For MgZn2SnO4 (C2/m), I searched for the pressure that gives a band gap of 0.895 eV, within 0.030 eV. The runs used r2SCAN in VASP. Any run would have to use one of 0, 4, 8 and 12 GPa.

Starting at 8 GPa, I got 0.701 eV. That lies below the target. A second run at 0 GPa was needed to find the direction. It gives 1.121 eV. The linear estimate from the last two runs is about 4.3 GPa. I used 4 GPa, the closest setting, and got 0.900 eV. That is close enough to the target of 0.895 eV, and I stopped there.